## Setting the minimum direct gap of ZrHfSiGeO8 (I-4) through the strain along [100] under uniaxial stress

For ZrHfSiGeO8 (I-4), we look for the strain along [100] under uniaxial stress giving a minimum direct gap of 4.16 eV, accepting results within 0.01 eV. The calculations use PBE in GPAW 26.7.0. Only the settings 0, +0.75, +1.5 and +2.25 % are available for runs in this workflow.

A first calculation at 0 % returns 4.20 eV. The first run used a setting at the end of the available range, and its result was too high. Only settings on one side therefore remain, and the next to try is +1.5 %, which gives 4.11 eV.

Drawing a straight line through the two most recent points suggests about +0.67 %. The closest setting that can be used is +0.75 %, yielding 4.16 eV. That is within the tolerance of the target value, and no further runs are needed.

The table below lists every run described above, in the order in which it was carried out.

<table>
<tr><th>strain (%)</th><th>minimum direct gap (eV)</th></tr>
<tr><td>0</td><td>4.20</td></tr>
<tr><td>1.5</td><td>4.11</td></tr>
<tr><td>0.75</td><td>4.16</td></tr>
</table>